Finding the biaxial strain in the (111) plane that gives Mg3ZnTe4 (P-43m) a chosen minimum direct gap

Using WC in SIESTA, we look for the biaxial strain in the (111) plane at which the minimum direct gap of Mg3ZnTe4 (P-43m) equals 1.792 eV to within 0.040 eV. The choice is limited to 0, +1.5, +3 and +4.5 %. Runs at other settings are not possible.

A first run at 0 % yields 2.056 eV. Because the first run already sat at the end of the range and came out too high, every remaining setting lies on one side of it. We therefore continued with +3 % and obtained 1.680 eV. The last two points, joined by a straight line, suggest about +2.1 %. We take the nearest available setting, +1.5 %, which gives 1.869 eV. No setting reaches the target of 1.792 eV within the tolerance. The neighbouring settings +1.5 % and +3 % give results on either side of it, but neither is close enough. The closest is +1.5 %, with 1.869 eV. A straight line between the two results reaches the target at about +2.1 %.

Below, the same runs are set out in a single table, in the order in which they were carried out.

```
strain (%),minimum direct gap (eV)
0,2.056
3,1.680
1.5,1.869
```